So we have 9 crystals of the Cu3Au type to pick from. Target degree of spin polarisation near the Fermi level: 80.78 %, tolerance 2.00 %. Calculations are LDA in PySCF, one crystal at a time. Structures first, then these numbers. The structures were relaxed with PBEsol. Here's the mean atomic mass of each candidate. That part is known already.

```
candidate  mean atomic mass (u)
Fe3Ge                        60
GdIr3                       183
Ni3Pt                        93
CoNi3                        59
Fe3Pt                        91
FeCo3                        58
GdPt3                       186
GdRu3                       115
Mn3Pt                        90
```

We look at earlier results for crystals of the Cu3Au type. Those with a higher mean atomic mass mostly show a lower degree of spin polarisation near the Fermi level. So we choose with that in mind. First candidate: Mn3Pt. Result: 15.84 %. Too low. So next we want a lower mean atomic mass. That's CoNi3, at 59 u. It gives 80.65 %. So this is the crystal we were looking for.